**Identification of a crystal with a given work function among sheets that contain oxygen**

Among 8 sheets that contain oxygen, one with a work function of 5.27 eV, within 0.10 eV, was sought. The work function was calculated for one candidate at a time with VASP 6.6.1 at the PBE+D3(BJ) level.

The mean nearest-neighbour distance of each candidate is known from earlier calculations and is listed below.

| candidate | form | mean nearest-neighbour distance (Å) |
|---|---|---|
| VBrO | 2 layers | 2.1352 |
| Sc4CCl4O | single layer | 2.3858 |
| CrNiO4 | single layer | 1.8993 |
| CoO2 | turned 180°, O over Co | 1.8712 |
| Mn3CrO8 | 2 layers | 1.9147 |
| VOF | 2 layers | 1.9647 |
| CrCo3O8 | single layer | 1.8780 |
| CuSnO2 | 2 layers | 2.0235 |

The selection is guided by earlier results for sheets that contain oxygen, in which a larger mean nearest-neighbour distance mostly went with a smaller work function.

CrCo3O8 was calculated first, yielding a work function of 7.53 eV. Since the last result was too high, a candidate with a larger mean nearest-neighbour distance was taken. For VBrO (2.1352 Å), 4.93 eV was obtained. A result below the target was obtained, so CuSnO2 was selected, having a smaller mean nearest-neighbour distance of 2.0235 Å. The calculation gave 5.14 eV. Drawing a straight line through the previous two results pointed to a mean nearest-neighbour distance of about 1.9544 Å. Among those left, VOF (1.9647 Å) was closest. Its result was 5.48 eV. The search was ended without a match. From the results obtained so far and the rule by which the search was guided, the mean nearest-neighbour distance of the wanted crystal is expected to lie between 1.9647 Å and 2.0235 Å, but none of the untried candidates falls in that interval. The closest result was obtained for CuSnO2, with 5.14 eV.